We search 11 crystals of space group Pmmm for a density of 13.185 g/cm³, allowing a tolerance of 0.400 g/cm³. Each candidate is treated individually with VASP at the PBEsol level. For every candidate, the mean atomic mass is available beforehand and is summarized in the table.

<table>
<tr><th>candidate</th><th>mean atomic mass (u)</th></tr>
<tr><td>In2Pt10AsP</td><td>163</td></tr>
<tr><td>Co2CuPt</td><td>94</td></tr>
<tr><td>SrHfTiPbO6</td><td>62</td></tr>
<tr><td>MgFePb2O4</td><td>70</td></tr>
<tr><td>MnFe2Co4Ni5</td><td>58</td></tr>
<tr><td>HfSiGe2O8</td><td>40</td></tr>
<tr><td>Y2PBrCl2</td><td>60</td></tr>
<tr><td>Pb4Te2SeS</td><td>149</td></tr>
<tr><td>ZrNbB4</td><td>38</td></tr>
<tr><td>RbKBrF</td><td>56</td></tr>
<tr><td>TiAl3</td><td>32</td></tr>
</table>

Earlier results for crystals of space group Pmmm show that those with a higher mean atomic mass mostly also have a higher density. This tendency guides the choice of candidates. Calculation of the density of MnFe2Co4Ni5, the first candidate, gives 9.122 g/cm³. The result being too low, the search proceeds to Co2CuPt, whose mean atomic mass of 94 u is higher. It returns 13.070 g/cm³. This crystal is therefore the one sought, and the search ends after two runs.